Using the unnamed code with PBEsol, we search for the biaxial strain in the plane normal to [001] at which the pressure of TiC (rock salt) equals -8.3 GPa to within 0.3 GPa. The settings open to us are limited to -2, -1.5, +0.5, +2 and +2.5 %, so only these can be considered.

We start with -2 % and obtain 9.3 GPa.

We know that stretching a crystal lowers the pressure in it. With the current value too high, this points to -1.5 % as the next setting, and the run there gives 6.8 GPa.

If we draw a straight line through the last two results, it meets the target near +1.52 %. We therefore run at +2 %, the closest available setting, and obtain -7.4 GPa.

The last step went the right way but not far enough, so we go further, to +2.5 %. This gives -9.0 GPa.

Between +2 % and +2.5 % there is no further setting to try, and the target of -8.3 GPa sits between their results without either one being close enough. We therefore report +2.5 %, whose result of -9.0 GPa is the closer one. If the value changed linearly between the two, the target would be reached at about +2.28 %.